Calculations with PBEsol, performed with the unnamed plane-wave code, are used to establish at which share of Al replaced by Ir the lattice parameter c of Al (I4/mmm) comes to 4.012 Å within 0.004 Å. The settings open to calculation are restricted to 0, 1.56, 3.12 and 6.25 %.

The search is begun at 3.12 %, where 3.989 Å is obtained. The value obtained is too low. To establish which way to go, a further run is carried out at 0 %, which yields 4.041 Å.

If the last two runs are joined by a straight line, the target is reached at about 1.7 %. The nearest setting that can be used is 1.56 %, where the value is 4.012 Å. This is within the tolerance, and the search ends.